At which biaxial strain in the (001) plane does the minimum direct gap of Li2SiO3 (Cmc2_1) reach 6.389 eV, within 0.008 eV? Calculations with rSCAN in Quantum ESPRESSO 7.5 answer this. All calculations start from structures relaxed with r2SCAN. Results can be obtained at -3.6, -2.4, -1.2 and 0 % only.

The first run, at 0 %, gives 6.282 eV.
The first run used an end setting. Its result is too low. So the remaining candidates all lie on one side. The run at -1.2 % comes next. It yields 6.328 eV.
A straight line through the last two runs reaches the target near -2.8 %. The nearest available setting is -2.4 %, which gives 6.388 eV.
This lies within the tolerance. The search ends after three runs.